To find a crystal with a formation energy of -0.5640 eV/atom (within 0.0200 eV/atom) among 11 crystals that contain cobalt, I ran PBEsol calculations in VASP, one candidate after another. Here are the mean nearest-neighbour distances of the candidates, as known from previous calculations:

```
candidate	mean nearest-neighbour distance (Å)
CoRh3 (Cu3Au type)	2.63
TiTaCo3Ru3 (P4mm)	2.56
FeCo2Pd (P4/mmm)	2.55
In2CoNiBi2 (R3m)	2.67
Co3NiSi3Ge (R3)	2.32
CoNiF4 (P2_1/c)	1.99
CoNiGe2 (P2_1)	2.39
Fe6Co5Ni (Pmmm)	2.42
BeFeCo2 (Heusler)	2.33
FeCoNiPd (P2/m)	2.53
Ti2TaCoSi4 (Pmmm)	2.49
```

Earlier results for crystals that contain cobalt show that those with a larger mean nearest-neighbour distance mostly have a higher formation energy, and I used that to guide the choice.

The search began with FeCoNiPd, giving 0.0456 eV/atom. With the result too high, I turned to Co3NiSi3Ge, which has a smaller mean nearest-neighbour distance (2.32 Å), and obtained -0.5742 eV/atom. This crystal fits the target, so no further candidates needed checking.